I looked for the biaxial strain in the (001) plane at which LaMnZn2 (P4/mmm) has a Fermi velocity of 3.83 ×10⁵ m/s, allowing 0.01 ×10⁵ m/s either way, and used PBEsol in the unnamed plane-wave code for every run. Runs can be done at -2.25, -1.5, -0.75 and 0 % and at no other setting.

I began with a run at 0 % and got 3.74 ×10⁵ m/s. Starting from the extreme setting gave a result below the target, so there was only one direction left to go. I moved to −0.75 %, and the result was 3.83 ×10⁵ m/s. Since this lies within the tolerance, no further runs were needed. The search took two runs in total.